Calculations with PBEsol in GPAW are used to locate the biaxial strain in the (001) plane at which LiIn2CuSe4 (I-4) has a volume per atom of 24.710 Å³, within 0.010 Å³. Calculations are available only at -1.5, -1, -0.5 and 0 %.

The search starts at -1.5 %, where the result is 24.604 Å³.

It is known that stretching a crystal usually gives it more volume. Given a result that is too low, the search continued with -1 %, which gave 24.704 Å³.

The value falls within the tolerance, which ends the search after two runs.